The Fermi velocity of BiSe (rock salt) depends on the pressure, and PBE runs in ABINIT are used to find where it reaches 9.9 ×10⁵ m/s, within 0.1 ×10⁵ m/s. Only the settings 0, 1, 2 and 3 GPa are supported for runs.

A first calculation at 0 GPa gives 9.4 ×10⁵ m/s. With the first run at an end of the range and its value too low, only one direction is left to explore. The workflow continues with 2 GPa: 9.7 ×10⁵ m/s.

The last two runs define a straight line that meets the target at about 3.3 GPa. The nearest possible setting, 3 GPa, yields 9.9 ×10⁵ m/s. That lies within the tolerance, which ends the search.

The complete sequence of runs, as performed, is given in the table that follows.

```
pressure (GPa)  mean Fermi velocity (×10⁵ m/s)
0                                          9.4
2                                          9.7
3                                          9.9
```